## Strain along [111] under uniaxial stress as a control on the density of Si3N4 (I-43d)

We ask at which strain along [111] under uniaxial stress the density of Si3N4 (I-43d) reaches 3.447 g/cm³, within 0.005 g/cm³, and answer this with calculations using r2SCAN in the unnamed code. We restrict the runs to -2, -1, 0, +1 and +2 %, and no intermediate settings are computed.

A first run at 0 % returns 3.484 g/cm³. The current result is too high, and stretching a crystal usually lowers its density. The next run therefore uses +1 % and yields 3.462 g/cm³. A straight line through the last two runs reaches the target at about +1.7 %. The nearest available setting is +2 %, and it gives 3.439 g/cm³. Between the adjacent settings +1 % and +2 %, the result passes through 3.447 g/cm³, but neither setting comes within the tolerance. Of the two, +2 % lies closer, giving 3.439 g/cm³. Interpolating linearly, the target corresponds to roughly +1.7 %.